This section determines the biaxial strain in the (11-20) plane that brings the mean nearest-neighbour distance of In3CoCu (P3m1) to 2.672 Å, to within 0.002 Å, using PBE as implemented in VASP 6.6.1. Calculations are available only at the settings -1, 0, +1 and +2 %.

At 0 %, the first calculation yields 2.658 Å.

It is established that stretching a crystal usually moves its atoms apart. Since the value so far is too low, the search moved to +1 %, where the calculation gave 2.671 Å.

Since this value is within the tolerance of the target value, no further runs are needed.